Among 16 crystals that contain nickel, one is sought whose Young's modulus equals 110.42 GPa, to within 3.00 GPa. Candidates are calculated one after another with EAM, using LAMMPS.

Earlier calculations provide the volume per atom of each candidate, as listed in the following table.

| candidate | volume per atom (Å³) |
|---|---|
| Ni5Pd (P-3m1) | 11.8 |
| Fe3Co3NiPd2 (P31m) | 12.2 |
| NiPd (Fd-3m) | 13.2 |
| Co4NiPd3 (Amm2) | 12.7 |
| NiCu2Pt (C2/m) | 11.7 |
| Fe5CoNi4 (C2/m) | 11.3 |
| Al5Ni (P4/mmm) | 15.8 |
| Fe9NiPdPt (Amm2) | 12.1 |
| Fe3CoNiPd (Cm) | 12.1 |
| Fe3NiAu4 (P2/m) | 14.1 |
| Fe3CoNi4Pd4 (Pmm2) | 12.6 |
| FeCo2Ni4 (R-3m) | 11.1 |
| Fe3CoNiPt (Amm2) | 11.6 |
| CoNi6Pd (P4/mmm) | 11.5 |
| Fe3Co3Ni5Pt (Pm) | 11.3 |
| Fe2NiPdPt2 (Cm) | 12.8 |

The choice of candidates rests on earlier findings for crystals that contain nickel, according to which their volumes per atom and Young's moduli mostly vary in opposite directions. The first candidate is Fe2NiPdPt2, and its Young's modulus comes out at 147.47 GPa. Because this value is above the target, the next calculation concerns NiPd, whose volume per atom is larger, at 13.2 Å³. It returns 132.71 GPa. Joining the last two results by a straight line indicates a volume per atom of roughly 13.8 Å³ for the target. The nearest remaining candidate is Fe3NiAu4 (14.1 Å³), which gives 108.39 GPa. The result matches the target of 110.42 GPa, so this crystal is the one sought, found after three runs.